**Search among crystals that contain aluminium for a wanted effective hole mass**

Calculations with LDA in VASP were run one candidate at a time to find which of 16 crystals that contain aluminium had an effective hole mass of 1.133 mₑ, within 0.060 mₑ.

The minimum direct gap of each candidate was already known from earlier calculations and is listed below.

| candidate | structure | minimum direct gap (eV) |
|---|---|---|
| ScAl2InN4 | P3m1 | 1.7 |
| Al2In2As3P | Pm | 0.8 |
| Al3In2As5 | R3m | 0.6 |
| HfAl2PbO6 | R32 | 3.1 |
| Al2GaP3 | P3m1 | 2.0 |
| ScAlN2 | C2/m | 1.6 |
| CaHfAl2O6 | R32 | 4.0 |
| Al3GaSbAs3 | Cm | 1.0 |
| AlGaIn2S6 | P-6m2 | 0.4 |
| AlGaIn2O6 | P-6m2 | 2.4 |
| Al4AsP3 | Amm2 | 1.3 |
| AlAuO2 | R-3m | 1.8 |
| AlInCu2SeS3 | P1 | 0.7 |
| La2LuAlO6 | C2/m | 3.9 |
| La2AlBiO6 | C2/m | 2.9 |
| ZrAl2PbO6 | R32 | 2.7 |

The choice of the next candidate followed earlier results for crystals that contain aluminium, in which a larger minimum direct gap was mostly accompanied by a larger effective hole mass.

The first candidate was La2AlBiO6, whose effective hole mass came out at 1.977 mₑ. Since the value was too high, the next candidate had a smaller minimum direct gap. This was Al4AsP3, with a minimum direct gap of 1.3 eV, and it gave 0.307 mₑ. A linear estimate based on the last two results gave a minimum direct gap of about 2.1 eV. Al2GaP3, with 2.0 eV, came nearest of the candidates left and gave 0.285 mₑ. Against expectation from the rule of thumb, the value for Al2GaP3 moved away from the target, so other factors besides minimum direct gap played a part. The search was continued. Because the last result was too low, ZrAl2PbO6, with a larger minimum direct gap of 2.7 eV, was calculated next and gave 1.143 mₑ. That result matched 1.133 mₑ within the tolerance, so the search stopped after four runs.